Calculations with PBE+D3(BJ) in SIESTA serve to establish the strain along [0001] under uniaxial stress at which Si3Ge3N8 (R3) attains a density of 4.49 g/cm³, within 0.01 g/cm³. The available runs are restricted to the settings 0, +1.5, +3 and +4.5 %.

Starting at 0 %, the calculation returns 4.62 g/cm³. The last value was too high. Because stretching a crystal usually lowers its density, the search continued at +3 %, where the value is 4.54 g/cm³. The last two results, joined by a straight line, reach the target at roughly +4.9 %. At +4.5 %, the nearest available setting, the result is 4.50 g/cm³. This meets the target within the tolerance, and the search is concluded.